# Search for a target formation energy among crystals of space group Imm2

The target was a formation energy of -1.320 eV/atom, within 0.080 eV/atom, and the candidates were 14 crystals of space group Imm2. I calculated them one at a time with PBEsol in VASP. For each candidate, the mean nearest-neighbour distance from earlier calculations is shown in the table.

| candidate | mean nearest-neighbour distance (Å) |
|---|---|
| Mg2Zn3O5 | 1.970 |
| CaSc2TiO6 | 1.961 |
| RuRe3 | 2.682 |
| W5MoN6 | 2.165 |
| AlIn2As3 | 2.516 |
| ZrVN2 | 2.130 |
| AlIn4As4P | 2.539 |
| CoCuAg | 2.557 |
| Ge9Sn | 2.471 |
| InAgBi | 3.080 |
| BaSrCa2Sb2O | 2.777 |
| Al2BSbAs2 | 2.250 |
| In4Cu4Se5S3 | 2.371 |
| Si4Ge5Sn | 2.424 |

Earlier results for crystals of space group Imm2 showed that those with a larger mean nearest-neighbour distance mostly had a higher formation energy, so I used that to guide the choice.

The first candidate was CoCuAg, and its formation energy came out as 0.357 eV/atom. Since the value was too high, I went for ZrVN2, with a smaller mean nearest-neighbour distance of 2.130 Å. It came out at -1.333 eV/atom. That was within the tolerance of the target, so this crystal was the one I was looking for.